The question was which of 11 point defects in crystals that contain tungsten has a change in volume per atom of 1.12 %, within 0.10 %. We calculated the change in volume per atom for one candidate at a time with r2SCAN+D3(BJ) in VASP 6.6.1. Values of distance to the site's neighbours for all candidates were available from earlier calculations:

| candidate | crystal structure | defect | mean distance to neighbours (Å) |
|---|---|---|---|
| W4Te2Se3S3 | P3m1 | Bi-doped, cell of 36 atoms | 2.8941 |
| W2Se3S | P-6m2 | Te-doped, cell of 36 atoms | 2.6984 |
| W4Te3Se5 | P3m1 | 6.67% P | 2.3927 |
| Nb2W2Se7S | Pm | 14.3% Sb | 2.9339 |
| W2Mo2TeS7 | P3m1 | P-doped, cell of 36 atoms | 2.4099 |
| NbWSe3S | P3m1 | Mo-doped, cell of 24 atoms | 2.5398 |
| WMoTeSe3 | P3m1 | 25% In | 2.7006 |
| W3MoSe4S4 | Pm | P-doped, cell of 24 atoms | 2.4037 |
| W5Te4Se2S4 | Cm | 20% Sb | 2.7675 |
| W2SeS3 | Cm | P-doped, cell of 36 atoms | 2.4160 |
| NbW2MoS8 | P-6m2 | 3.12% Sb | 2.9210 |

For point defects in crystals that contain tungsten, earlier results indicated that the change in volume per atom is mostly larger where the distance to the site's neighbours is larger. The choice was guided by this. We started with Nb2W2Se7S with 14.3% Sb, which gave 1.74 %. The value was above the target. We moved to a smaller distance to the site's neighbours and took Bi-doped W4Te2Se3S3 (2.8941 Å), which gave 0.04 %. Following a straight line through the last two points, we aimed for a distance to the site's neighbours of about 2.9194 Å. The nearest remaining crystal, NbW2MoS8 with 3.12% Sb at 2.9210 Å, gave 1.19 %. It was within the tolerance, so this crystal was the one sought and the search stopped.